# Pressure required for a given electronic permittivity of LiH2N (I-4)

Target: electronic permittivity of LiH2N (I-4) equal to 3.013 ± 0.009, varying the pressure. Method: PBEsol, run in VASP 6.6.1. The set of permitted settings is restricted to 0, 2, 4 and 6 GPa.

The search begins at 2 GPa, where the value obtained is 2.910. The value falls short of the target, and the direction of the dependence is not yet known. A second run at 4 GPa gives 2.967.

A straight line through the two most recent runs puts the target at roughly 5.6 GPa. The next run uses 6 GPa, the closest possible setting, and yields 3.019. With this result the target of 3.013 is reached within the tolerance, and the search stops.